Exercise: at which share of Hf replaced by Zr does the lattice parameter b of HfO2 (P2_1/c) reach 5.2411 Å, within 0.0030 Å? We answer this with calculations using BEEF-vdW in VASP 6.6.1. Calculations are available only at 0, 25, 50, 75 and 100 %.

We start at 0 %. The result is 5.1969 Å. Step 2. The value from the first run is too low. That run used an end setting, so all remaining settings lie on one side of it. We take 50 % next. The result is 5.2248 Å.

A linear estimate from the last two runs gives about 79 %. The nearest available setting is 75 %. There we get 5.2398 Å. This value is close enough to the target of 5.2411 Å. The search stops here.